# Finding the pressure that gives ZnPb3S4 (R-3m) the wanted mean nearest-neighbour distance

The aim here is to find the pressure at which ZnPb3S4 (R-3m) has a mean nearest-neighbour distance of 2.7373 Å, within 0.0040 Å. The calculations use PBEsol in VASP. The available runs cover 0, 2, 4 and 6 GPa, and nothing in between or beyond.

The search begins at 0 GPa, with a result of 2.8071 Å. The value so far is too high. Since pressure usually brings the atoms closer together, the next setting to try is 4 GPa, which gives 2.7564 Å. From the last two runs, a linear estimate gives roughly 5.5 GPa. The next run is at 6 GPa, the nearest available, and gives 2.7347 Å. That meets the target: at 6 GPa the value is 2.7347 Å, after three runs.